Target: an elastic constant C44 of 177.8 GPa, within 7.0 GPa, from a pool of 13 crystals that contain zirconium. Each run covers one candidate, using PET-OMAD-S in UPET. Below, each candidate is listed with its formation energy from earlier calculations.

```json
[
  {"candidate": "ZrTa2N3 (P-3m1)", "formation energy (eV/atom)": -1.3999},
  {"candidate": "MgZrGaRu (F-43m)", "formation energy (eV/atom)": -0.3335},
  {"candidate": "Zr2AlRh4Bi (R-3m)", "formation energy (eV/atom)": -0.7575},
  {"candidate": "ZrC (rock salt)", "formation energy (eV/atom)": -0.9356},
  {"candidate": "Zr4AlCd (P-6m2)", "formation energy (eV/atom)": -0.2107},
  {"candidate": "Zr3CN (R3c)", "formation energy (eV/atom)": -1.2037},
  {"candidate": "Zr3CN2 (P-3m1)", "formation energy (eV/atom)": -1.6716},
  {"candidate": "Zr2VN3 (P-3m1)", "formation energy (eV/atom)": -1.6450},
  {"candidate": "ZrNbWC3 (P3m1)", "formation energy (eV/atom)": -0.5249},
  {"candidate": "Zr2TiNb3 (P-6m2)", "formation energy (eV/atom)": 0.1686},
  {"candidate": "ZrPdSi (half-Heusler)", "formation energy (eV/atom)": -0.8109},
  {"candidate": "Zr3CN (R3m)", "formation energy (eV/atom)": -1.2224},
  {"candidate": "ZrMoTe8 (P422)", "formation energy (eV/atom)": -0.3646}
]
```

For crystals that contain zirconium, earlier results mostly pair a higher formation energy with a lower elastic constant C44. Candidates are picked with this in mind.

The first candidate is Zr3CN (R3c), with an elastic constant C44 of 91.3 GPa. The value lies below the target. Next is Zr3CN2, whose formation energy of -1.6716 eV/atom is lower, and it gives 172.1 GPa. With this result, the crystal that was looked for is found after two runs.